# Tuning the volume per atom of Pb4Te3Se (R-3m) by strain along [11-20] under uniaxial stress

My aim in this section is to find the strain along [11-20] under uniaxial stress at which Pb4Te3Se (R-3m) attains a volume per atom of 34.011 Å³, to within 0.030 Å³. The calculations were done with PET-MAD-S 1.6, using UPET. Calculations are available only at the following settings: -3, -1.5, 0, +1.5 and +3 %.

A first calculation at 0 % yields 33.734 Å³. The search has so far produced a value that is too low. As stretching a crystal usually gives it more volume, the setting to try next is +3 %. Its result is 34.010 Å³. This meets the target of 34.011 Å³ within the tolerance, which concludes the search.